**Matching a target transverse speed of sound among crystals of space group P4/mmm**

Which of 10 crystals of space group P4/mmm has a transverse speed of sound of 2.66 km/s, within 0.10 km/s? The transverse speed of sound is calculated for one candidate at a time, with r2SCAN in the unnamed code.

Earlier calculations give the volume per atom for every candidate, as shown in the table.

| candidate | volume per atom (Å³) |
|---|---|
| Sc3GaN4 | 11.0 |
| In2Ru | 21.1 |
| CuIr2W | 14.0 |
| AgRu3 | 14.5 |
| Al2RhIr | 13.3 |
| Al3Cu | 14.6 |
| YAlN2 | 12.1 |
| Sn3PbSe3S | 27.1 |
| ScTiN2 | 10.3 |
| Al2NiCu | 12.3 |

For crystals of space group P4/mmm, earlier results suggest that the volume per atom and the transverse speed of sound tend to move in opposite directions. Candidates with a larger volume per atom are therefore expected to have a lower transverse speed of sound.

The search begins with ScTiN2. Its transverse speed of sound is 6.27 km/s. The result lies above the target. The next candidate therefore has a larger volume per atom: Sn3PbSe3S, at 27.1 Å³, which gives 2.19 km/s. To bring the value up, the search moves to a smaller volume per atom. With 14.6 Å³, Al3Cu is chosen, and it gives 3.85 km/s. Too high. A larger volume per atom should help, so In2Ru (21.1 Å³) comes next and yields 2.65 km/s. This is the crystal that was sought, and no further candidates need to be checked.